Finding the pressure that gives H2SeC4N (P2_1/c) a chosen volume per atom

We look for the pressure that brings the volume per atom of H2SeC4N (P2_1/c) to 11.9 Å³ within 0.1 Å³, using rVV10 in the unnamed code. Only 0, 0.5, 1 and 1.5 GPa are available as settings for the runs.

The search begins at 1.5 GPa, which gives 11.4 Å³.

The current result is too low. We use the fact that pressure lowers the volume per atom and choose 1 GPa as the next setting. This run gives 11.6 Å³.

Still short of the target, we step further to 0.5 GPa, which returns 11.9 Å³.

The result meets the target 11.9 Å³ within the tolerance, and we stop here after three runs.

All runs from the steps above appear below, in the order of calculation.

```
pressure (GPa)  volume per atom (Å³)
1.5                             11.4
1                               11.6
0.5                             11.9
```